**Screening films that contain tellurium for a given work function**

To find which of 12 films that contain tellurium has a work function of 4.432 eV within 0.030 eV, we run PBEsol calculations in the unnamed code, one candidate at a time.

From earlier calculations, we have the following values of mean nearest-neighbour distance for the candidates.

```
candidate,crystal structure,film,mean nearest-neighbour distance (Å)
Hf5Ge3Pb2Te5(100),–,"10 Å, Pb at the surface",2.8584
YbTe(001),–,"12 Å, Yb at the surface",3.0443
Nb2Te3(010),C2/m,7.3 Å,2.6896
Al2TeC(11-20),R3m,16.3 Å,2.1041
MnCoTeC(100),Pmn2_1,4.4 Å,1.9866
PtSnTe4(110),Imma,8.5 Å,2.6933
GaIn3Te4(010),P-1,20.9 Å,2.9608
Pb3Te2S(100),I4/mmm,6.7 Å,2.9762
Pd3PtTe4(10-10),–,"7 Å, Te at the surface",2.7079
Cu3SbTe4(100),I-42m,15.1 Å,2.5401
Mg5Zn10Te9O6(100),–,"11 Å, O at the surface",2.1868
Ge2BiSbTe5(010),Cm,9.1 Å,2.8012
```

For films that contain tellurium, a larger mean nearest-neighbour distance has mostly gone along with a smaller work function in earlier results. That trend guides which candidate to try. We begin with MnCoTeC(100), whose work function comes out as 4.672 eV. Too high, so a larger mean nearest-neighbour distance is called for. The next choice is Mg5Zn10Te9O6(100), at 2.1868 Å, and it yields 4.374 eV. From a linear estimate based on the last two results, the target lies at a mean nearest-neighbour distance of about 2.1478 Å. Among those left, Al2TeC(11-20) is nearest (2.1041 Å) and gives 4.478 eV. The search ended without a match. Going by the results so far and the rule that guided the search, the wanted crystal should have a mean nearest-neighbour distance between 2.1041 Å and 2.1868 Å, but none of the untried candidates falls in that range. The closest result was that of Al2TeC(11-20), at 4.478 eV.